## Finding the biaxial strain in the (001) plane that gives ZrHf2S6 (C2/m) a target in-plane stress

Calculations with PBE+D3(BJ) in VASP are used to find out at which biaxial strain in the (001) plane the in-plane stress of ZrHf2S6 (C2/m) equals -1.6 GPa, to within 0.2 GPa. Only the settings -1, -0.5, +0.5 and +1 % can be computed.

A first run is made at +1 %. It gives 1.6 GPa. A result that is too high can be corrected with a known relation, namely that more stretching needs more tensile stress. Following it, the search continues at -0.5 %, which gives -0.9 GPa. A linear estimate from the last two results places the target near -0.92 %. The next run is therefore at -1 %, the closest setting available, and it gives -1.7 GPa. That is close enough to the target of -1.6 GPa, and the search stops after three runs.